## A search over pressure for a given maximum zone-centre phonon frequency without LO shift in GeO2 (rutile)

The question is at which pressure the maximum zone-centre phonon frequency without LO shift of GeO2 (rutile) reaches 874.62 cm⁻¹, to within 3.00 cm⁻¹. We answer it by calculation with vdW-DF-cx in SIESTA. It is worth stating the constraint explicitly: the only settings available for runs are 0, 3, 6, 9 and 12 GPa.

The first calculation is done at 0 GPa. It gives 805.68 cm⁻¹. The first run used a setting at one end of the available range, and its value came out too low. Only settings on one side remain, so the next run uses 6 GPa. It gives 835.28 cm⁻¹. The straight line through the two most recent results crosses the target close to 14.0 GPa. So we run at 12 GPa, the nearest setting, and get 874.69 cm⁻¹. That lies within the tolerance of the target, so the search ends here.